The question is at which biaxial strain in the (001) plane the minimum direct gap of SnS (Pnma) reaches 2.111 eV, within 0.020 eV. We answer it with HISS calculations in the unnamed plane-wave code. The available runs are at -3, -1.5, 0, +1.5 and +3 % only.

Starting from 0 %, we obtain 1.968 eV.

The value falls short, but one run gives no direction. At -3 % we get 1.792 eV.

A straight line through the last two runs reaches the target at about +2.4 %. The nearest available setting is +3 %, and it gives 2.115 eV.

That lands within the tolerance around the target 2.111 eV, and we stop.